Determining the share of Mg replaced by Zn needed for a given formation energy of MgGeO3 (C2/c)

We wish to determine the share of Mg replaced by Zn that brings the formation energy of MgGeO3 (C2/c) to -1.8030 eV/atom, to within 0.0300 eV/atom. The calculations are made in GPAW 26.7.0 with PBE. In the present case, a calculation can be run at 0, 25, 50, 75 and 100 % only.

The first run, at 100 %, gives -1.5127 eV/atom. Since the first run sat at the edge of the available settings and its value was too high, the remaining settings all lie on one side. Of these, 50 % is tried next and gives -1.8115 eV/atom. The value agrees with the target of -1.8030 eV/atom within the tolerance, which concludes the search after two runs.